Using UPET with PET-OMat-S, I went through 13 crystals of space group P6_3/mcm one at a time to find one with a density of 5.817 g/cm³, within 0.100 g/cm³. The mean atomic mass is already known for each candidate:

| candidate | mean atomic mass (u) |
|---|---|
| Ti2V3Ge3 | 58 |
| Sc5Ru3 | 66 |
| Mn5Sn3 | 79 |
| Ti5Si3 | 40 |
| Zr3C2N | 52 |
| Nb5P6 | 59 |
| Ti5Ge3 | 57 |
| Sc5Ge3 | 55 |
| Sc5Sn3 | 73 |
| Hf5CoSn3 | 145 |
| Sc5Pb3 | 106 |
| Sc5Si3 | 39 |
| Zr3Ti2Ge3 | 73 |

Past results on crystals of space group P6_3/mcm point one way. A higher mean atomic mass usually comes with a higher density, and that helps decide what to try.

Starting with Zr3Ti2Ge3, the calculated density is 6.674 g/cm³.

Too high. Going to a lower mean atomic mass, I picked Nb5P6 (59 u), which gives 5.703 g/cm³.

That's too low, so next is a crystal with a higher mean atomic mass: Sc5Ru3, at 66 u. It gives 5.753 g/cm³.

That is the one. Finished after three runs.